The goal is to find the biaxial strain in the (0001) plane that gives Cs2ZrI3Br3 (R3m) a band gap of 2.363 eV, within 0.006 eV. Calculations with r2SCAN in VASP 6.6.1 are used for this. We were limited to runs at 0, +1, +2 and +3 %.

I started at 0 %. This gives 2.317 eV. The first result, taken at the outermost setting, was under the target. The search can only move one way from there, so +1 % followed, giving 2.361 eV. This result is within the tolerance of the target. The search ends here.